One candidate at a time, calculations with r2SCAN in VASP determine the band gap until one of 10 crystals of space group P2_1/m gives 4.1 eV within 0.1 eV. The crystal structures come from an earlier relaxation with a different method, PBE.

Each candidate comes with a known mean atomic mass, given below.

\begin{tabular}{lr}
\hline
candidate & mean atomic mass (u) \\
\hline
NiIrSiGe & 88 \\
NiPdSi2 & 55 \\
PdPtSiGe & 101 \\
Mg2Ga2O5 & 30 \\
LaAsS3 & 62 \\
Si2GeN4 & 26 \\
Sn3Se2 & 103 \\
Ga6Se7 & 75 \\
Co2SiGe & 55 \\
NaBiO2 & 66 \\
\hline
\end{tabular}

Earlier results for crystals of space group P2_1/m show that those with a higher mean atomic mass mostly have a smaller band gap. This guides the choice of candidates.

1. The first candidate is PdPtSiGe. Its band gap is 0.0 eV.
2. Since the value lies below the target, the search picks Si2GeN4, whose mean atomic mass of 26 u is lower. It gives 4.0 eV.

The search ends here, after two runs, with this crystal as the answer.